Which of the crystals of space group P31m has the target shear modulus?

We look for a crystal with a shear modulus of 49.66 GPa, give or take 5.00 GPa, among 14 crystals of space group P31m. The shear modulus is computed for one candidate after another, with PET-OMat-S in UPET.

We already have the mean nearest-neighbour distance for all candidates from earlier calculations. Here they are:

| candidate | mean nearest-neighbour distance (Å) |
|---|---|
| Al6AsP2N3 | 2.0460 |
| ZnHg8Te6S3 | 2.6839 |
| GaIn5As3P3 | 2.5463 |
| Cd6TeSe2S3 | 2.6179 |
| Ta2Nb3WC3N3 | 2.1963 |
| Cd6Te3SeS2 | 2.6669 |
| GaIn5P6 | 2.4978 |
| Cd12Te2SeS9 | 2.5963 |
| B6AsP2N3 | 1.7107 |
| Y3Al2InN6 | 2.0406 |
| Si5Sn | 2.3995 |
| Y3TiCd5Si6 | 2.6707 |
| Ga5InAs3P3 | 2.4399 |
| AlGa2In3Sb6 | 2.7463 |

Earlier results for crystals of space group P31m show that those with a larger mean nearest-neighbour distance mostly have a lower shear modulus, which helps choose where to look next.

We start with Ga5InAs3P3, which gives a shear modulus of 37.94 GPa. Below the target. Ta2Nb3WC3N3 has a smaller mean nearest-neighbour distance, 2.1963 Å, and gives 155.84 GPa. A linear estimate based on the last two results gives a mean nearest-neighbour distance of roughly 2.4157 Å. Among those left, Si5Sn is closest at 2.3995 Å. Its result is 48.15 GPa. That matches the target of 49.66 GPa, and the search ends after three runs.